Target: a Grüneisen parameter of 1.67, give or take 0.06. Candidates: 12 crystals that contain copper. Method: PBEsol in Quantum ESPRESSO 7.5, one crystal per run. Known formation energies of the candidates, from earlier calculations:

| candidate | formation energy (eV/atom) |
|---|---|
| NiCu2 (Immm) | 0.02 |
| GaCuSe2 (I-42d) | -0.45 |
| CuScO2 (P6_3/mmc) | -2.43 |
| YCu5 (P6/mmm) | -0.19 |
| AlCu3 (Fm-3m) | -0.18 |
| Al2InCu3O6 (C2/m) | -1.77 |
| NiCu2Hg (P4/mmm) | 0.08 |
| Al2CuIr (P4/mmm) | -0.57 |
| NbCu3S4 (P-43m) | -0.63 |
| Ti4Al3Cu (I4/mmm) | -0.34 |
| BaCu2Se2 (I4/mmm) | -0.88 |
| Y4CuIr3 (Im-3m) | -0.65 |

In earlier results for crystals that contain copper, formation energy and Grüneisen parameter mostly rise together: a higher formation energy, a larger Grüneisen parameter. That tells us where to look.

Starting with Al2CuIr, we get a Grüneisen parameter of 2.27. Too high. So next a crystal with a lower formation energy: Y4CuIr3, whose formation energy is -0.65 eV/atom. It gives 1.70. This crystal meets the condition, and the search ends here.